This brief searches 9 films that contain magnesium for an ionisation energy of 5.49 eV within 0.10 eV. Candidates are calculated one by one with r2SCAN+D3(BJ) in VASP 6.6.1. Before the calculations, the structures were relaxed using PBEsol.

Below is the band gap of each candidate, taken from earlier calculations.

| candidate | crystal structure | film | band gap (eV) |
|---|---|---|---|
| Mg3Te2S(11-20) | P-3m1 | 10.0 Å | 1.02 |
| MgSe(10-10) | wurtzite | 11.0 Å | 3.26 |
| Li2MgPb(0001) | P6_3/mmc | 4.3 Å | 0.56 |
| MgSiO3(100) | – | 12 Å, O at the surface | 5.32 |
| Mg2Si2SO5(100) | – | 12 Å, S at the surface | 3.08 |
| MgO(10-10) | wurtzite | 14.3 Å | 3.51 |
| CaMgSi(001) | Pnma | 16.5 Å | 0.24 |
| YbMg2Sb2(0001) | P-3m1 | 7.4 Å | 1.80 |
| Mg2ZnCdO4(001) | – | 12 Å, Cd at the surface | 0.76 |

Earlier results for films that contain magnesium show that those with a larger band gap mostly have a higher ionisation energy, which guides the choice.

Candidate one is Li2MgPb(0001): 2.81 eV. As the value is below the target, Mg2Si2SO5(100) is chosen next for its larger band gap of 3.08 eV. It yields 6.13 eV. As the value is above the target, YbMg2Sb2(0001) is chosen next for its smaller band gap of 1.80 eV. It yields 4.04 eV. Search closed without a match. On the results so far and the rule guiding the search, the wanted crystal should have a band gap between 1.80 eV and 3.08 eV, but none of the untried candidates falls within that range. The nearest result was that of Mg2Si2SO5(100), at 6.13 eV.